**Screening of crystals of space group P3m1 for a given bulk modulus**

Calculations with MACE-MPA-0 in MACE 0.3.16 were used to find which of 10 crystals of space group P3m1 has a bulk modulus of 175.69 GPa, within 7.00 GPa. We calculated one candidate at a time. Earlier calculations provide the volume per atom for every candidate. These values are given in the following table.

```json
[
  {"candidate": "Zn6Cd2Se3S5", "volume per atom (Å³)": 22.9},
  {"candidate": "MgZn3TeS3", "volume per atom (Å³)": 23.1},
  {"candidate": "PtSi5SnC5", "volume per atom (Å³)": 12.6},
  {"candidate": "GeSnPb7C7", "volume per atom (Å³)": 20.0},
  {"candidate": "CdSiTeC", "volume per atom (Å³)": 22.3},
  {"candidate": "CuIr", "volume per atom (Å³)": 13.5},
  {"candidate": "Al2InAsP2", "volume per atom (Å³)": 23.4},
  {"candidate": "Al4B4Sb5As3", "volume per atom (Å³)": 21.7},
  {"candidate": "TaAlN2", "volume per atom (Å³)": 11.8},
  {"candidate": "Mg2ZnS3", "volume per atom (Å³)": 22.2}
]
```

Earlier results for crystals of space group P3m1 show that those with a larger volume per atom mostly have a lower bulk modulus. This trend guides the choice of candidates.

The first calculation, for MgZn3TeS3, gave 53.90 GPa. To raise the result, the next candidate needed a smaller volume per atom. CuIr, with 13.5 Å³, gave 231.15 GPa. The value was too high. The next candidate, GeSnPb7C7, has a larger volume per atom of 20.0 Å³, and it gave 66.53 GPa. After three runs, no candidate met the search criterion. The values obtained, together with the selection rule, place the volume per atom of the sought crystal between 13.5 Å³ and 20.0 Å³. No remaining untested crystal has a volume per atom in that range. The nearest value, 231.15 GPa, was obtained for CuIr.